The aim was to find the biaxial strain in the (001) plane for which the band gap of Mo4TeSe7 (Pm) equals 1.122 eV to within 0.020 eV. To this end, HSEsol calculations were run with VASP. Structural relaxation had been performed with PBE+D3(BJ) before the calculations reported here. Only the settings 0, +1.5, +3 and +4.5 % can be used for the runs.

The first run, at +1.5 %, gave 1.064 eV. With the value below the target and only one run available, a second point was required. At +4.5 %, 0.641 eV was obtained. The previous change increased the deviation from the target. The direction was therefore reversed, and a run at 0 % gave 1.115 eV. This lies within the tolerance, and the search is ended.